The question here is which biaxial strain in the (001) plane gives SnCO4 (I-4) an in-plane stress of -0.42 GPa, to within 0.10 GPa. Calculations with PET-OMAD-S, run in UPET 0.3.1, are used to answer it. The possible settings for a run are limited to -2.4, -1.2, +1.2 and +2.4 %, so the answer has to be found among these values.

The first run, at +1.2 %, gives 0.55 GPa. Because more stretching needs more tensile stress, a result that is too high tells us which side to search next. The protocol takes -2.4 % and obtains -0.87 GPa. From the last two results a linear estimate of -1.3 % follows. The nearest available setting to this is -1.2 %, which gives -0.43 GPa. The result lies close enough to the target of -0.42 GPa, and the search stops after three runs.